# Screening crystals that contain germanium by formation energy

Calculations with PBEsol in VASP 6.6.1 are run on one candidate at a time to find which of 12 crystals that contain germanium has a formation energy of 0.4660 eV/atom, within 0.1000 eV/atom. For each candidate, the volume per atom is already available from earlier calculations and is collected in the table that follows.

```
candidate      structure  volume per atom (Å³)
Si2Ge2PbC           Imm2                 20.90
Zr2GeSnO8          P-4m2                 10.98
SiGe3C               R3m                 17.76
Mo2SiGe3              Pm                 15.10
MgZn3Si2Ge2N8         P1                 10.89
Zr4GeP7               Pm                 16.48
Mg4SiGe2SnO12         P1                 11.03
PdPt7Si7Ge            P1                 15.01
SiGeSnPb5           P222                 34.92
W3GeO8              Immm                 10.70
Sc2AlAuGe2          Pmm2                 17.60
Mg3SiGe2N6          C2/m                  9.12
```

Earlier results for crystals that contain germanium show that those with a larger volume per atom mostly have a higher formation energy, and this guided the choice of candidates. The first candidate is MgZn3Si2Ge2N8, which gives -0.7293 eV/atom. Since the value lies below the target, the search moves to a larger volume per atom and takes Si2Ge2PbC (20.90 Å³), which yields 0.4361 eV/atom. That result matches the target of 0.4660 eV/atom, so this crystal is the one that was sought.